# Which of the crystals of space group P3m1 has the wanted formation energy

The aim is to identify, among 9 crystals of space group P3m1, a crystal with a formation energy of -1.40 eV/atom within 0.06 eV/atom, calculating the formation energy of one candidate after another with PBEsol in SIESTA 5.4.2. Earlier calculations give the mean nearest-neighbour distance of each candidate, as listed in the table below.

| candidate | mean nearest-neighbour distance (Å) |
|---|---|
| ZrW2MoN4 | 2.17 |
| MgSiBi2 | 2.72 |
| ZnHgSe2 | 2.52 |
| GaBSbAs | 2.28 |
| YAl4GaN6 | 1.93 |
| ScAgS2 | 2.49 |
| CrWN2 | 2.08 |
| HfNbMo2N4 | 2.16 |
| ZnHg2Se3 | 2.54 |

For crystals of space group P3m1, earlier calculations indicate that where the mean nearest-neighbour distance is larger, the formation energy is mostly higher as well. This trend steers the search. The calculation for ZnHg2Se3, the first candidate, yields a formation energy of -0.35 eV/atom. The value is too high, which points to a smaller mean nearest-neighbour distance. The next choice, CrWN2 at 2.08 Å, yields -0.77 eV/atom. To bring the result down, a crystal with a smaller mean nearest-neighbour distance is needed, and YAl4GaN6, with a mean nearest-neighbour distance of 1.93 Å, gives -1.40 eV/atom. The result lies within the allowed deviation from the target, and this crystal ends the search.